Our question is this: which share of Mn replaced by Re brings the longitudinal speed of sound of Mn3CdGe2 (P6/mmm) to 4.98 km/s, to within 0.03 km/s? To find out, we run calculations with r2SCAN in the unnamed plane-wave code. The available settings are 0, 33.3, 50, 83.3 and 100 %, and runs can only be done at these values.

For a start, we try 33.3 %, which gives 4.65 km/s. That is too low, and one run alone does not tell us which way to go, so we make a second run at 83.3 %. It gives 4.88 km/s. We moved in the right direction, but not far enough yet. The next run is at 100 %, and it gives 4.97 km/s. This falls within the tolerance, so the search is finished.